We want the biaxial strain in the (001) plane at which GaInSe2 (P4/mmm) has a volume per atom of 23.588 Å³, with a tolerance of 0.060 Å³. Each run is a PBEsol calculation in GPAW. Runs can be done at 0, +1.5, +3 and +4.5 %, and at no other setting.

At 0 %, the first run gives 22.344 Å³.

At this point the result is too low. It is known that stretching a crystal usually gives it more volume. Applying this, the next setting is +3 %, and the run gives 23.094 Å³.

The linear estimate from the last two runs is about +5.0 %. At +4.5 %, the nearest available setting, the result is 23.608 Å³.

The result meets the target of 23.588 Å³ within the tolerance. The search stops here.